The search covers 15 crystals of the Cu3Au type. For each candidate, VASP calculates the Debye temperature with r2SCAN. The target is 287.86 K, with a tolerance of 10.00 K.

The following table lists the mean nearest-neighbour distance of each candidate. These values come from earlier calculations.

<table>
<tr><th>candidate</th><th>mean nearest-neighbour distance (Å)</th></tr>
<tr><td>Cu3Pt</td><td>2.61</td></tr>
<tr><td>ThPb3</td><td>3.46</td></tr>
<tr><td>InAg3</td><td>2.96</td></tr>
<tr><td>La3Pb</td><td>3.59</td></tr>
<tr><td>Au3Rh</td><td>2.86</td></tr>
<tr><td>NiAg3</td><td>2.80</td></tr>
<tr><td>Ni3Si</td><td>2.45</td></tr>
<tr><td>YNi3</td><td>2.71</td></tr>
<tr><td>LuGa3</td><td>2.95</td></tr>
<tr><td>TaHg3</td><td>3.04</td></tr>
<tr><td>Ni3Ge</td><td>2.50</td></tr>
<tr><td>CaPb3</td><td>3.48</td></tr>
<tr><td>TiPt3</td><td>2.77</td></tr>
<tr><td>FeNi3</td><td>2.48</td></tr>
<tr><td>InCu3</td><td>2.70</td></tr>
</table>

Among crystals of the Cu3Au type, a larger mean nearest-neighbour distance mostly goes with a lower Debye temperature. The search uses this to choose the next candidate. The search begins with YNi3, which gives a Debye temperature of 369.93 K. This result is too high. The next candidate therefore has a larger mean nearest-neighbour distance. It is LuGa3, with a mean nearest-neighbour distance of 2.95 Å. Its result is 291.99 K. The target of 287.86 K is met by this crystal. The search stops after two runs.